**Crystals that contain phosphorus: selection by effective hole mass**

Goal: an effective hole mass of 0.17 mₑ, within 0.02 mₑ, among 8 crystals that contain phosphorus. Method PBEsol, program unnamed, one crystal per run.

Known values of minimum direct gap from previous calculations, per candidate:

```
candidate,structure,minimum direct gap (eV)
Li4PH,I4_1/a,1.588
Al4SbAsP2,I-42m,0.967
AlGa2AsP2,Imm2,1.660
AlIn3AsP3,Cm,0.887
AlGa2SbP2,Imm2,0.693
Al2CuPSe2,I-4m2,0.919
Al2Ga4As3P3,P3m1,0.982
Al3P2N,Cmc2_1,1.988
```

Guide for the search: in earlier results for crystals that contain phosphorus, effective hole mass mostly rises with minimum direct gap, a larger minimum direct gap going with a larger effective hole mass. Al2CuPSe2 first. Result 0.41 mₑ. Above target. The next candidate, AlGa2SbP2, has a smaller minimum direct gap of 0.693 eV and returns 0.18 mₑ. This is the crystal sought. Search closed.